**Screening the band gap of crystals of three elements**

The search covers 8 crystals of three elements, looking for a band gap of 1.109 eV with a tolerance of 0.100 eV. Each candidate is calculated separately with PBEsol in VASP. The crystal structures had been relaxed beforehand with PBE. The search can draw on the mean atomic mass, which is known for every candidate:

```
candidate  structure  mean atomic mass (u)
GaIn3O6           R3                    51
Li2SnO3         C2/c                    30
WMo5N6         P-3m1                    62
Si6GeC7        I-4m2                    23
ScAl2As3       P-6m2                    54
Hg2TeSe         R-3m                   152
LiAlO2          R-3m                    16
LaIrSi3         I4mm                    83
```

Within crystals of three elements, those with a higher mean atomic mass have mostly shown a smaller band gap in earlier results, and the selection follows this rule.

First, Li2SnO3 is calculated, giving a band gap of 2.416 eV. The value is too high, which points to a higher mean atomic mass. The next candidate, WMo5N6 at 62 u, gives 0.000 eV. From a linear estimate, the target should correspond to a mean atomic mass of about 47 u. Next is GaIn3O6, whose mean atomic mass of 51 u is nearest to that, giving 1.070 eV. This is the crystal that matches 1.109 eV, found after three runs.